Task: find which of 9 tungsten vacancies in crystals that contain nitrogen has a defect formation energy of -0.50 eV, within 0.10 eV. The defect formation energy is calculated for one candidate at a time with PET-OMAD-S in UPET. The outward shift of the neighbours of each candidate is known from earlier calculations and is listed below.

```
candidate  crystal structure                                     defect  mean outward shift of neighbours (Å)
W3MoN4                  P3m1  W vacancy (site 3 of 3), cell of 31 atoms                                 -0.03
TaWMoN3                 P3m1                W vacancy, cell of 23 atoms                                  0.06
WMoN2                   Pmm2                W vacancy, cell of 31 atoms                                  0.06
RuWN2                   P3m1  W vacancy (site 1 of 2), cell of 31 atoms                                 -0.01
WMo3N4                 P-3m1                W vacancy, cell of 31 atoms                                  0.01
HfW5N6                 P-31m  W vacancy (site 3 of 3), cell of 35 atoms                                  0.03
TiWN2                   P3m1  W vacancy (site 1 of 2), cell of 31 atoms                                 -0.01
VWN2                    Imm2                W vacancy, cell of 31 atoms                                  0.06
W4MoN5                 P-6m2  W vacancy (site 1 of 2), cell of 39 atoms                                  0.02
```

Earlier results for tungsten vacancies in crystals that contain nitrogen show that those with a larger outward shift of the neighbours mostly have a lower defect formation energy. This guides the choice of candidates.

1. Run 1: the W vacancy in TiWN2, 1.02 eV.
2. This is too high, so a crystal with a larger outward shift of the neighbours is next: the W vacancy in HfW5N6, with 0.03 Å. It gives -0.50 eV.

That matches the target of -0.50 eV, so this crystal is the one sought. The search is complete after two runs.